This section determines the share of Zn replaced by Cd at which the volume per atom of ZnTe (zinc blende) equals 30.741 Å³ to within 0.300 Å³, using bond-order calculations in LAMMPS. Within the present scheme, calculations are possible exclusively at 0, 25, 50, 75 and 100 %.

At 100 %, the first calculation yields 34.089 Å³. The search began at an extreme of the available settings. The value obtained there was too high, which leaves only settings on one side. Of these, 75 % is taken next and gives 32.258 Å³.

A straight line through the last two runs reaches the target at about 54 %. The nearest available setting, 50 %, gives 30.609 Å³. The target, 30.741 Å³, is thus reached within the tolerance after three runs.